Locating the biaxial strain in the (0001) plane at which Al (hcp) reaches a target mean nearest-neighbour distance

Target: a mean nearest-neighbour distance of 2.849 Å for Al (hcp), within 0.005 Å. Variable: biaxial strain in the (0001) plane. Method: PBE in GPAW. Runs are available only at -2.4, -1.6, -0.8 and 0 %.

Run 1 at 0 % yields 2.859 Å.
The value is too high. Since stretching a crystal usually moves its atoms apart, the next setting is −1.6 %, which gives 2.813 Å.
Bracketed by −1.6 % and 0 %. The run at −0.8 % gives 2.836 Å.
No setting meets the tolerance. The target 2.849 Å lies between the results of the neighbouring settings −0.8 % and 0 %, but neither is close enough. The closest is 0 %, at 2.859 Å. Linear interpolation between the two reaches the target at about −0.35 %.